Target: band gap of 5.82 eV, within 0.20 eV, among 9 crystals of space group R32 that contain oxygen. Method HSE06, program VASP, one candidate per run. The calculations used structures previously relaxed with PBEsol.

Candidates and their mean atomic masses, known in advance:

\begin{tabular}{lr}
\hline
candidate & mean atomic mass (u) \\
\hline
BaAl2SnO6 & 40.6 \\
LaAl2BiO6 & 49.8 \\
AlGaO3 & 28.9 \\
LaScO3 & 46.4 \\
SrZrAl2O6 & 32.9 \\
LaTi2BiO6 & 54.0 \\
LaLuAl2O6 & 46.4 \\
ScAlO3 & 24.0 \\
LiTa2CuO6 & 52.8 \\
\hline
\end{tabular}

For crystals of space group R32 that contain oxygen, a higher mean atomic mass has mostly been found together with a smaller band gap in earlier results. The next candidate was selected on this basis.

LiTa2CuO6 is calculated first: 2.21 eV. Since the result is too low, SrZrAl2O6 follows, its mean atomic mass being lower at 32.9 u. It gives 5.15 eV. The target corresponds, by a straight line through the two latest results, to a mean atomic mass of about 28.4 u. AlGaO3 is closest at 28.9 u. It gives 5.93 eV. This crystal is the one sought, and the search ends here.